A search over strain along [11-20] under uniaxial stress for a chosen volume per atom of In2AsP (R3m)

For In2AsP (R3m), the question was at which strain along [11-20] under uniaxial stress its volume per atom would equal 27.262 Å³, to within 0.010 Å³. Runs with GFN1-xTB in tblite 0.8.0 were made to answer it. Runs were possible at 0, +1, +2 and +3 % and at no intermediate or further settings.

The first run, at +2 %, gave 27.422 Å³. Because stretching a crystal usually gives it more volume, and the value obtained so far was too high, the appropriate next setting was +1 %. It gave 27.346 Å³. A linear estimate from the last two runs put the target at about -0.1 %, so the next run was made at the nearest available setting, 0 %. It gave 27.266 Å³. Since this fell within the tolerance, the search stopped after three runs.